For Co3S4 (Fd-3m), we look for the biaxial strain in the (001) plane that brings the maximum zone-centre phonon frequency without LO shift to 348 cm⁻¹, allowing a tolerance of 2 cm⁻¹. Each run is a MACE-MPA-0 calculation in MACE. We are restricted here to a fixed set of settings, namely 0, +0.75, +1.5 and +2.25 %.

At 0 %, the first calculation yields 381 cm⁻¹.

Too high at the first, end-of-range setting. That leaves settings on one side only. The next, +0.75 %, gives 369 cm⁻¹.

By a linear estimate through the last two runs, the target lies near +2.06 %. The run at +2.25 %, the nearest available setting, gives 347 cm⁻¹.

This value is close enough to the target, so the search is finished.